At which share of N replaced by F does the density of states near the Fermi level of NbN (NiAs type) come to 0.228 states/eV per atom, within 0.020 states/eV per atom? To answer this, PBEsol calculations are run in the unnamed code at several settings. The set of settings for which runs can be carried out is fixed to 0, 5.56, 12.5 and 25 %.

The starting point is 12.5 %, and the result there is 0.361 states/eV per atom. This is above the target, and a single run does not show which way to move, so a second run is made at 0 %. It gives 0.218 states/eV per atom. This value matches 0.228 states/eV per atom within the tolerance, which ends the search.